### Finding the biaxial strain in the (0001) plane at which ZnS (P6_3mc) reaches a target mean nearest-neighbour distance

Target: a mean nearest-neighbour distance of 2.3311 Å for ZnS (P6_3mc), within 0.0006 Å. Setting to vary: biaxial strain in the (0001) plane. Each value is calculated with PBEsol in GPAW 26.7.0. Runs are possible only at 0, +1.2, +2.4 and +3.6 %.

The search begins at 0 %, where the value is 2.3180 Å. The value so far is too low. Since stretching a crystal usually moves its atoms apart, the next setting is +2.4 %. It gives 2.3285 Å. The direction is right, so we keep going. At +3.6 %, the result is 2.3308 Å. This is within the tolerance. The search ends after three runs.